Target: a maximum gap near the Fermi level of 1.5 eV, tolerance 0.2 eV, among 13 point defects in crystals that contain aluminium. The calculations use PBEsol in VASP and treat one candidate at a time.

The table lists the distance to the site's neighbours of every candidate, taken from earlier calculations.

| candidate | crystal structure | defect | mean distance to neighbours (Å) |
|---|---|---|---|
| ScAlGa2N4 | Pm | Hf-doped, cell of 32 atoms | 2.0452 |
| AlH6ClO4 | C2/c | I-doped, cell of 48 atoms | 2.3577 |
| Al6Sb5As | Pm | Ge-doped, cell of 24 atoms | 2.4688 |
| MgAlInO4 | R3m | Na-doped, cell of 28 atoms | 2.1456 |
| Al4GaAs5 | Cm | 25% Cd | 2.6138 |
| Al2SiO5 | Pnma | F-doped, cell of 32 atoms | 1.7792 |
| Al2GaP3 | P3m1 | Sn-doped, cell of 24 atoms | 2.5239 |
| AlIn5As2P4 | P3m1 | Te-doped, cell of 48 atoms | 2.8439 |
| YAlO3 | R32 | Ca-doped, cell of 40 atoms | 2.3466 |
| AlGaAsP | P3m1 | In-doped, cell of 32 atoms | 2.5420 |
| Al3AsP2 | C222 | Ti-doped, cell of 24 atoms | 2.4291 |
| Al4SbAs2P | Pm | 12.5% Ge | 2.4386 |
| YScAl2N4 | R-3m | S-doped, cell of 32 atoms | 2.4110 |

The choice follows a trend seen in earlier results for point defects in crystals that contain aluminium. Those with a larger distance to the site's neighbours mostly have a smaller maximum gap near the Fermi level.

1. For I-doped AlH6ClO4, the first candidate, the calculation gives 4.8 eV.
2. Since the value is too high, we choose Te-doped AlIn5As2P4, whose distance to the site's neighbours is larger at 2.8439 Å. Its result is 0.5 eV.
3. From a straight line through the last two points, the target falls at a distance to the site's neighbours of about 2.7308 Å. We take Al4GaAs5 with 25% Cd (2.6138 Å), the nearest one left, and get 0.9 eV.
4. That is too low, so the next candidate has a smaller distance to the site's neighbours: Sn-doped Al2GaP3, at 2.5239 Å. It gives 1.4 eV.

The result matches the target of 1.5 eV within the tolerance. This is the crystal the search looks for.